# On locating a prescribed surface energy among films with (11-20) faces

Among 10 films with (11-20) faces, a crystal is sought whose surface energy is 1.555 J/m², to within 0.080 J/m². For this purpose the surface energy is calculated candidate by candidate with PBE using VASP 6.6.1. The mean nearest-neighbour distance of each candidate is known from earlier calculations and is listed in the table below.

| candidate | crystal structure | film | mean nearest-neighbour distance (Å) |
|---|---|---|---|
| CrSb(11-20) | NiAs type | 4.0 Å | 2.703 |
| Cd2TeS(11-20) | R3m | 8.9 Å | 2.598 |
| Mg4CdS5(11-20) | R3m | 8.1 Å | 2.413 |
| HfMoC(11-20) | P3m1 | 6.3 Å | 2.095 |
| Ta2SeC(11-20) | P-6m2 | 6.4 Å | 2.247 |
| BaSrF4(11-20) | R-3m | 6.4 Å | 2.519 |
| MoN(11-20) | WC type | 7.2 Å | 2.122 |
| CuScO2(11-20) | P6_3/mmc | 6.5 Å | 1.882 |
| GaInSb2(11-20) | P3m1 | 9.1 Å | 2.724 |
| Co2Rh(11-20) | CdI2 type | 6.5 Å | 2.424 |

The choice is guided by a trend seen in earlier results for films with (11-20) faces: among them, a larger mean nearest-neighbour distance mostly goes with a lower surface energy.

The calculation is first performed for Cd2TeS(11-20), yielding a surface energy of 0.178 J/m². A crystal with a smaller mean nearest-neighbour distance is needed because the last value is too low. The choice falls on MoN(11-20) (mean nearest-neighbour distance 2.122 Å), which gives 1.898 J/m². A straight line through the last two results places the target at a mean nearest-neighbour distance of about 2.217 Å. Of the candidates left, Ta2SeC(11-20) comes nearest, with 2.247 Å, and it gives 1.555 J/m². The result lies within the tolerance of the target, so this is the crystal that was looked for, and the search is concluded after three runs.